Finding a suitable change in volume per atom among point defects in crystals that contain selenium

The question addressed here is which of 10 point defects in crystals that contain selenium reaches a change in volume per atom of 2.003 %, allowing a deviation of 0.100 %. Candidates were calculated singly with rev-vdW-DF2 in VASP 6.6.1.

For each candidate, the distance to the site's neighbours has already been calculated. These values are collected below.

| candidate | crystal structure | defect | mean distance to neighbours (Å) |
|---|---|---|---|
| NbMo3Se4S4 | Pm | 25% Sb | 2.92 |
| AlSe | P-6m2 | S-doped, cell of 32 atoms | 2.35 |
| MoSnSe4 | P-6m2 | As-doped, cell of 24 atoms | 2.60 |
| Ta2Se | P4/nmm | 12.5% Sb | 3.04 |
| ZrSe2 | CdI2 type | Y-doped, cell of 27 atoms | 2.81 |
| HfTaSe4 | P-3m1 | P-doped, cell of 24 atoms | 2.53 |
| Ti2TeSe3 | P3m1 | I-doped, cell of 24 atoms | 2.82 |
| W4Te3Se5 | P3m1 | 20% P | 2.41 |
| Sn4TeSe4S3 | P3m1 | 11.1% As | 2.75 |
| Ge2SeS | Pmn2_1 | 25% Br, +2.4% biaxial strain in the (010) plane | 2.94 |

In earlier results for point defects in crystals that contain selenium, crystals with a larger distance to the site's neighbours have mostly shown a larger change in volume per atom. This observation is used to choose among the candidates.

Starting with As-doped MoSnSe4, the result is -1.903 %. As the result falls short of the target, the search moves to a larger distance to the site's neighbours. The next candidate, Ta2Se with 12.5% Sb (3.04 Å), yields 1.944 %. The result falls within the tolerance, so this crystal is the one that was looked for, and the search ends after two runs.